Search among crystals that contain titanium for a specified volume per atom

This search concerns 9 crystals that contain titanium, of which one with a volume per atom within 0.30 Å³ of 18.05 Å³ is to be found. Each candidate is evaluated separately in VASP with PBEsol. The candidates and their previously known mean atomic masses are as follows.

<table>
<tr><th>candidate</th><th>mean atomic mass (u)</th></tr>
<tr><td>Ti5Si (R32)</td><td>45</td></tr>
<tr><td>MgTi2 (P-62m)</td><td>40</td></tr>
<tr><td>BaTiO3 (P1)</td><td>47</td></tr>
<tr><td>HfTi (WC type)</td><td>113</td></tr>
<tr><td>TiSi2 (P6/mmm)</td><td>35</td></tr>
<tr><td>TiCd (P4/nmm)</td><td>80</td></tr>
<tr><td>BaSr3Ti4O12 (Im-3m)</td><td>39</td></tr>
<tr><td>Hf3TiO8 (Pmm2)</td><td>59</td></tr>
<tr><td>TiO2 (fluorite)</td><td>27</td></tr>
</table>

The choice of candidates is guided by earlier results for crystals that contain titanium, in which a higher mean atomic mass mostly goes with a larger volume per atom.

1. The search begins with Hf3TiO8, giving 10.55 Å³.
2. Being below the target, the result points to a higher mean atomic mass. For HfTi (mean atomic mass 113 u), the calculation gave 19.26 Å³.
3. As the last result is too high, TiCd, with a lower mean atomic mass (80 u), was calculated next and gave 18.22 Å³.

With this result inside the tolerance, the search among the crystals was concluded after three runs.